Among 13 crystals of space group P-6m2, a crystal with a minimum direct gap of 1.75 eV within 0.09 eV is sought. The minimum direct gap is calculated for one candidate at a time, with PBE in the unnamed code. The table below lists the known mean atomic mass of each candidate.

```
candidate   mean atomic mass (u)
K6BiSb                      70.7
YGaIn2O6                    48.4
SiC                         20.0
La2BeSb2Te                 109.7
ScAlBi2O6                   58.6
La2BeSb2Se                 101.6
CsBa2AsBr2                 107.0
Li6BiSb                     46.5
Lu2ScAlO6                   51.8
La2BeSb2S                   93.7
ScAlIn2O6                   39.8
KCdCO3F                     32.9
Al2CO                       20.5
```

For crystals of space group P-6m2, earlier results indicate that the minimum direct gap is mostly smaller where the mean atomic mass is higher. Candidates are chosen accordingly.

1. The minimum direct gap of CsBa2AsBr2, taken first, comes out as 1.06 eV.
2. As the last value lies below the target, K6BiSb, with a lower mean atomic mass of 70.7 u, follows. It yields 0.20 eV.
3. For K6BiSb, the result departs from the target, against the expected tendency. This shows that more than the mean atomic mass is involved. The search proceeds. A lower mean atomic mass is sought because the last value is too low. The candidate Al2CO (20.5 u) is taken and gives 1.77 eV.

The target of 1.75 eV is met, so this is the crystal that was looked for.